## Choosing the biaxial strain in the (001) plane for TiSi (Cmmm) to reach a set Fermi velocity

For TiSi (Cmmm), the aim is a Fermi velocity of 4.01 ×10⁵ m/s within 0.03 ×10⁵ m/s. The biaxial strain in the (001) plane is varied, and each setting is calculated with PBE in GPAW. The available settings for this search are -1.5, 0, +1.5 and +3 %, so the answer has to be taken from these alone.

We begin at 0 %, which yields 4.15 ×10⁵ m/s. This is too high, and a single run does not show which way to go. A second run at +3 % gives 3.74 ×10⁵ m/s.

Drawing a straight line through the two most recent points gives roughly +1.0 % for the target. The closest setting we can use is +1.5 %, and it yields 4.00 ×10⁵ m/s. The search is therefore complete after three runs.